Here the task is to find which share of Ga replaced by Al gives Ga4GeSb2Te (I-42m) a lattice parameter a of 6.072 Å, within 0.001 Å, and HSE06 calculations in the unnamed code do the work. Keep in mind, though, that runs are possible at 0, 25, 50, 75 and 100 % and nowhere in between.

We start at 25 %, which gives 6.069 Å. The value falls short, and with only one point we don't know which way to go. A second run at 50 % gives 6.074 Å. No available setting reaches the target. Between 25 % and 50 %, which are neighbours, the results straddle 6.072 Å without either landing within the tolerance. The closer result belongs to 50 %, at 6.074 Å, and if we draw a straight line between the two points, the target falls at about 40 %.